This memo sets out a search for the share of C replaced by N giving HfC (rock salt) a heat capacity at 300 K of 19.7 J/(K·mol of atoms) within 0.1 J/(K·mol of atoms), using PBEsol calculations in Quantum ESPRESSO 7.5. Runs are limited to 0, 25, 50, 75 and 100 %, and no intermediate settings are available.

We began at 0 %, which gives 18.9 J/(K·mol of atoms). The first result, taken at the end of the range, falls short of the target. That leaves settings on one side only, and 25 % is tried next, giving 19.2 J/(K·mol of atoms). A straight line through the last two runs suggests 67 %. The nearest setting that can be used is 75 %, giving 19.7 J/(K·mol of atoms). This meets the target of 19.7 J/(K·mol of atoms) within tolerance. The search is complete after three runs.